Searching among crystals that contain cobalt for a target density

Among 13 crystals that contain cobalt, we look for a density of 10.99 g/cm³, allowing a tolerance of 0.40 g/cm³. The density is computed with SevenNet-0 in SevenNet 0.13.0, one candidate at a time.

As a guide, the known values of the mean atomic mass are listed below for each candidate.

| candidate | mean atomic mass (u) |
|---|---|
| CoCuSbP (P3m1) | 68.8 |
| Zn4CoCuHg4 (Cmm2) | 118.6 |
| CoNiSi4 (Imma) | 38.3 |
| CoW (Pmma) | 121.4 |
| LiMg2Co3O8 (R3m) | 25.7 |
| Co2Cu4PdPt (P4mm) | 84.2 |
| CoIrRu (P3m1) | 117.4 |
| Co3Cu (P-6m2) | 60.1 |
| Fe2Co2Ni (R3m) | 57.6 |
| FeCoPtRh (Pmmm) | 103.2 |
| Fe2CoNiB4 (Pm) | 34.1 |
| CoNiCuRh (Cm) | 71.0 |
| TiCrCo2Sb2 (R3m) | 76.9 |

The choice of the next candidate follows a tendency seen in earlier results for crystals that contain cobalt, where a higher mean atomic mass mostly goes with a higher density.

For Fe2Co2Ni, the first candidate, the density comes out as 8.52 g/cm³. Since the result is too low, the next candidate should have a higher mean atomic mass. We choose Co2Cu4PdPt, with 84.2 u, and obtain 11.12 g/cm³. The search thus ends with this crystal, which meets the target within the tolerance.